### The net spin moment per atom of crystals that contain iron: locating a target value

Calculations with SCAN in VASP are used to search 10 crystals that contain iron for one with a net spin moment per atom of 0.469 μB, within 0.050 μB. Only one candidate is calculated at a time. The geometries were taken from an earlier relaxation carried out with PBEsol. For each candidate, the density of states near the Fermi level has been calculated previously. These values are collected in the table.

```
candidate           DOS within 0.2 eV of the Fermi level (states/eV per atom)
AlFeNi3Pd3 (P-4m2)                                                        0.5
Ba2NbFeO6 (P4/mmm)                                                        0.1
Fe2NiPt (P2/m)                                                            0.8
MnFe2Ni2Pt3 (Pmm2)                                                        0.5
Fe3WSb4 (P2/m)                                                            0.6
Fe2N (P-3m1)                                                              0.7
Fe2PdRu (P4/mmm)                                                          1.1
FePt (WC type)                                                            0.8
AlFe2B2 (Cmmm)                                                            0.2
MnFeNi6 (P4/mmm)                                                          0.4
```

Earlier results for crystals that contain iron show a tendency for a higher density of states near the Fermi level to go with a larger net spin moment per atom, and this tendency guides the search. The search is begun with MnFe2Ni2Pt3, for which 1.660 μB is obtained. A value above the target calls for a crystal with a lower density of states near the Fermi level. The choice falls on AlFe2B2 (0.2 states/eV per atom), which yields 0.579 μB. If the last two results are joined by a straight line, the target corresponds to a density of states near the Fermi level of roughly 0.2 states/eV per atom. Among those not yet calculated, Ba2NbFeO6 (0.1 states/eV per atom) is nearest, and the result is 0.475 μB. The crystal sought has thus been found, after three runs.